This record asks which of 13 gallium-doped crystals that contain titanium has a substitution energy of -1.247 eV, to within 0.200 eV. The substitution energy is calculated for one candidate at a time with r2SCAN in the unnamed code. Earlier calculations give the following values of distance to the site's neighbours for the candidates:

| candidate | crystal structure | defect | mean distance to neighbours (Å) |
|---|---|---|---|
| TiAlCu2 | Heusler | Ga-doped, cell of 32 atoms | 2.6042 |
| Mg2TiGeO6 | R3 | Ga-doped, cell of 40 atoms | 1.9949 |
| TiAl3 | Cu3Au type | Ga-doped, cell of 64 atoms | 2.7978 |
| HfTi2VO8 | Cmm2 | Ga-doped, cell of 24 atoms | 1.9927 |
| TiSiGe | F222 | Ga-doped, cell of 36 atoms | 2.7528 |
| TiAl4Mo | Amm2 | Ga-doped, cell of 36 atoms | 2.8085 |
| SrTiO3 | cubic perovskite | Ga-doped, cell of 40 atoms | 1.9775 |
| TiV3Al2C2 | P3m1 | Ga-doped, cell of 32 atoms | 2.8208 |
| Ti | hcp | Ga-doped, cell of 36 atoms | 2.8663 |
| Ti2AlN | P6_3/mmc | Ga-doped, cell of 32 atoms | 2.8943 |
| ZrTi3Si8 | Amm2 | Ga-doped, cell of 36 atoms | 2.6404 |
| TiTaAl2 | P4/mmm | Ga-doped, cell of 32 atoms | 2.8387 |
| Ti2Ta2Si3Ge | Pm | Ga-doped, cell of 32 atoms | 2.7241 |

The choice was guided by earlier results for gallium-doped crystals that contain titanium: where the distance to the site's neighbours is larger, the substitution energy is mostly lower.

1. The search begins with Ga-doped TiAlCu2, whose substitution energy comes out at 0.277 eV.
2. Too high. Moving to a larger distance to the site's neighbours, the search takes Ga-doped Ti, at 2.8663 Å, which returns -1.130 eV.

This crystal meets the target within the tolerance, and the search finished after two runs.